Using PBEsol in the unnamed code, we look for a crystal with a work function of 3.172 eV, within 0.100 eV, among 10 films that contain magnesium. The candidates are calculated one by one. The following table shows the mean nearest-neighbour distance for all candidates, known from earlier calculations.

```
candidate          crystal structure                     film  mean nearest-neighbour distance (Å)
Mg3Sn(0001)                 P6_3/mmc                   12.9 Å                               3.1007
MgGa2SiN4(100)                 I-42m                    4.5 Å                               1.8118
MgNi2P(100)                     Pnma                    6.4 Å                               2.2948
Mg4NiO5(100)                    C2/m                    4.3 Å                               1.9124
Mg3Fe3Cl2F10(100)                  –  10 Å, Cl at the surface                               2.0512
MgZn4O5(100)                    C2/m                    4.3 Å                               1.8746
MgCdO2(10-10)                   R-3m                    4.5 Å                               2.0017
LiMgBi(110)             half-Heusler                   11.4 Å                               2.7891
LaMg2Zn2(100)                 I4/mmm                    4.3 Å                               2.7091
CaMg2(10-10)                P6_3/mmc                   16.2 Å                               3.2121
```

Among films that contain magnesium, earlier results show the work function mostly falling as the mean nearest-neighbour distance rises: a larger mean nearest-neighbour distance usually means a smaller work function. This guides the search.

Starting with MgZn4O5(100), we get a work function of 5.065 eV. Too high. Next is LiMgBi(110), whose mean nearest-neighbour distance is larger, at 2.7891 Å. Its result is 3.300 eV. We need a lower result, which points to a larger mean nearest-neighbour distance. Mg3Sn(0001), with 3.1007 Å, gives 3.639 eV. Mg3Sn(0001) does not follow the rule of thumb and moves us away from the target. The mean nearest-neighbour distance is only a rough guide, so we carry on. Since we are above the target, we move to a larger mean nearest-neighbour distance and try CaMg2(10-10), with a mean nearest-neighbour distance of 3.2121 Å. This gives 3.195 eV. That meets the target of 3.172 eV within the tolerance, so this is the crystal we wanted.